To find the biaxial strain in the (001) plane that brings the volume per atom of Co2NiCu (Pmm2) to 10.996 Å³ (within 0.020 Å³), I ran a series of MACE-MPA-0 calculations with MACE 0.3.16. Only the following settings are available for the runs: -3.6, -2.4, -1.2 and 0 %.

At 0 % the result is 11.153 Å³.

The value so far is too high. Since stretching a crystal usually gives it more volume, the next setting to try is -1.2 %, and that gives 10.996 Å³. The result is within the tolerance around the target, which ends the search after two runs.